**Exercise: finding a target longitudinal speed of sound among crystals of three elements**

In this exercise, the longitudinal speed of sound of 10 crystals of three elements is calculated one candidate at a time, using PBEsol in the unnamed code, until one comes within 0.100 km/s of 7.456 km/s.

Earlier calculations give the mean nearest-neighbour distance of each candidate, as listed in the table below.

```
candidate  structure  mean nearest-neighbour distance (Å)
Ge2SnN4           Pm                               1.8674
YSc4N5          R-3m                               2.2642
ZrPd7As2      I4/mmm                               2.5712
TiAlCo2       P4/mmm                               2.4950
Sc5As4Se        I4/m                               2.6780
TiCo2Si2      I4/mmm                               2.3161
Sc2TeS2         Immm                               2.6061
Al2WMo5        P-4m2                               2.5331
NaTaO2      P6_3/mmc                               2.1850
Y2Mn2O7        Fd-3m                               1.9654
```

In earlier results for crystals of three elements, crystals with a larger mean nearest-neighbour distance have usually had a lower longitudinal speed of sound. The search makes use of this trend. The search begins with Sc5As4Se, for which the result is 5.852 km/s. Too low. A smaller mean nearest-neighbour distance should help, so TiCo2Si2 is next, with a mean nearest-neighbour distance of 2.3161 Å. It gives 7.431 km/s. That matches the target of 7.456 km/s within the tolerance, and the search is complete after two runs.